Which of 10 crystals of three elements has a maximum zone-centre phonon frequency without LO shift of 653.6 cm⁻¹, within 10.0 cm⁻¹? To answer this, the candidates are calculated one at a time with MACE-MPA-0+D3(BJ) in MACE.

The table below lists the mean atomic mass of each candidate. These values are already known.

| candidate | structure | mean atomic mass (u) |
|---|---|---|
| GaInN2 | P3m1 | 53.14 |
| ZrGeO4 | P-42_1m | 37.98 |
| Zr3Si3N8 | P-6 | 33.57 |
| GaInO3 | Cmc2_1 | 46.51 |
| ScAlO3 | P6_3/mmc | 23.99 |
| AlGa4P5 | I-4m2 | 46.07 |
| ZnSnO2 | P2_1/m | 54.02 |
| Ti3VO8 | Cm | 26.88 |
| SiGeP2 | Cm | 40.67 |
| Bi4Sb2Se3 | P-3m1 | 146.26 |

Earlier work on crystals of three elements gives a rule. A higher mean atomic mass mostly means a lower maximum zone-centre phonon frequency without LO shift. The search follows this rule. The search starts with Zr3Si3N8. It gives 816.0 cm⁻¹. This lies above the target. A crystal with a higher mean atomic mass is tried next: GaInN2, at 53.14 u. The result is 655.8 cm⁻¹. The search ends with GaInN2. Its value, 655.8 cm⁻¹, lies within the tolerance. It took two runs.